# Screening films that contain vanadium for a target density of states near the Fermi level

Target: a density of states near the Fermi level of 0.78 states/eV per atom, within 0.03 states/eV per atom, among 11 films that contain vanadium. Calculations run one candidate at a time, with r2SCAN in the unnamed plane-wave code.

From earlier calculations, mean nearest-neighbour distance for each candidate is as follows.

```
candidate       crystal structure                    film  mean nearest-neighbour distance (Å)
HfVSi4(010)                  Amm2                   7.1 Å                                2.463
VCoB2(100)                  I-4m2                   7.4 Å                                1.937
Ti3V2Si10(001)                  –  11 Å, V at the surface                                2.464
VW3(010)                     Cmmm                   8.9 Å                                2.644
VRu(110)                CsCl type                  12.6 Å                                2.523
TiVGe4(110)                  F222                   8.5 Å                                2.529
Ta2VC3(010)                  Immm                   8.7 Å                                2.083
TaNb2VRu4(010)                  –  12 Å, V at the surface                                2.569
V4W3(101)                  I4/mmm                   9.1 Å                                2.544
VWN2(100)                    Imm2                   7.0 Å                                2.042
TiVC2(110)                 P4/mmm                  16.8 Å                                2.072
```

For films that contain vanadium, earlier calculations found a higher density of states near the Fermi level mostly where the mean nearest-neighbour distance is larger. The next candidate is picked on that basis. First candidate: HfVSi4(010), with a density of states near the Fermi level of 0.35 states/eV per atom. That is below the target, so the next candidate should have a larger mean nearest-neighbour distance: VW3(010), whose mean nearest-neighbour distance is 2.644 Å. It gives 0.77 states/eV per atom. That matches the target of 0.78 states/eV per atom within the tolerance. Search done after two runs.